We want to find the biaxial strain in the (001) plane that brings the density of BaTiO3 (cubic perovskite) to 6.47 g/cm³, with a tolerance of 0.02 g/cm³, using PBEsol calculations in VASP. We are restricted to the settings -4.5, -3, -1.5 and 0 %, and no other runs can be performed.

We begin at 0 % and obtain 6.12 g/cm³. At this stage the value is too low. It is known that stretching a crystal usually lowers its density, and so the setting -1.5 % should bring the value closer to the target. The run gives 6.24 g/cm³. A straight line through the last two runs reaches the target at about -4.4 %. The nearest available setting is -4.5 %, and it gives 6.48 g/cm³. The result is within the tolerance of the target, so we stop here, having made three runs.